At which biaxial strain in the (100) plane does the in-plane stress of TiCu (P4/nmm) come to -2.4 GPa, within 0.4 GPa? Calculations with PBEsol in the unnamed code answer the question. For this question, the data set offers runs at -2.4, -1.2, +1.2 and +2.4 % and nowhere else.

At +2.4 %, the first calculation yields 3.9 GPa. The value so far is too high. Since more stretching needs more tensile stress, the search moves to +1.2 %, which gives 2.1 GPa.

The direction is right but the step is too small. A run further on, at -1.2 %, gives -2.3 GPa. The target, -2.4 GPa, is reached within the tolerance, and the search stops.